### Dependence of the maximum zone-centre phonon frequency without LO shift of Mg2GeO4 (spinel) on pressure

At which pressure does the maximum zone-centre phonon frequency without LO shift of Mg2GeO4 (spinel) come to 746.3 cm⁻¹, within a tolerance of 2.0 cm⁻¹? This is established through calculations with PET-OMat-S using UPET 0.3.1. Calculations can be performed only at the following settings: 0, 3, 6 and 9 GPa.

A first calculation is carried out at 0 GPa and returns 716.9 cm⁻¹. At the limit of the range the value obtained was lower than required. The search therefore moves inward to 6 GPa, for which the calculation gives 746.6 cm⁻¹. The result is therefore close enough to the target of 746.3 cm⁻¹, and the search ends after two runs.